Target density for WMo3S8 (Imm2): search over the biaxial strain in the (010) plane

We search for the biaxial strain in the (010) plane that brings the density of WMo3S8 (Imm2) to 5.672 g/cm³ ± 0.020 g/cm³. All runs use PBE+D3(BJ) in VASP 6.6.1. The available settings are -1.5, 0, +1.5 and +3 %. No other settings can be run.

At 0 %, the first run gives 5.824 g/cm³. The value so far is too high. Since stretching a crystal usually lowers its density, the next setting is +1.5 %. It gives 5.680 g/cm³. This meets the target. At +1.5 % the value is 5.680 g/cm³. The search took two runs.